This memo describes a search for the biaxial strain in the (110) plane at which Sr3ZrTi2O9 (P4/mmm) has a mean nearest-neighbour distance of 2.112 Å, within 0.001 Å. Each run is a calculation with PBEsol in VASP. Calculations can be run only at the following settings: -1, 0, +1 and +2 %.

At 0 %, the first calculation gives 2.121 Å. The value so far is too high. Since stretching a crystal usually moves its atoms apart, the next run moves to −1 %, which gives 2.112 Å. This meets the tolerance, and no further runs are needed.